Target: volume per atom of Si7C (P-43m) equal to 16.70 Å³, tolerance 0.03 Å³. Variable: biaxial strain in the (001) plane. Method: CHGNet 0.3.0. Program: the chgnet package. Runs are available only at the following settings: -4.5, -3, -1.5 and 0 %.

Run 1, at 0 %: 17.23 Å³.

Because stretching a crystal usually gives it more volume, and the value obtained so far is too high, the search moves to -3 %. This run gives 16.93 Å³.

A straight line through the two most recent results crosses the target at approximately -5.3 %. Calculated at -4.5 %: 16.72 Å³.

The search is terminated: the tolerance is satisfied after three runs.